# Matching a set density for LaY4N5 (R-3m) by varying the biaxial strain in the (0001) plane

At which biaxial strain in the (0001) plane does the density of LaY4N5 (R-3m) come to 5.96 g/cm³, within 0.01 g/cm³? Calculations with PBE, run in the unnamed code, are used to find out. The settings open to calculation are limited to -1, 0, +1 and +2 %.

The first run, at 0 %, gives 6.05 g/cm³.

At this stage the result is too high. It is known that stretching a crystal usually lowers its density, so the search moved to +2 %, which gave 5.87 g/cm³.

The last two runs, joined by a straight line, reach the target at approximately +1.0 %. The next run is therefore at +1 %, which gives 5.96 g/cm³.

This meets the target within the tolerance, so the search is complete after three runs.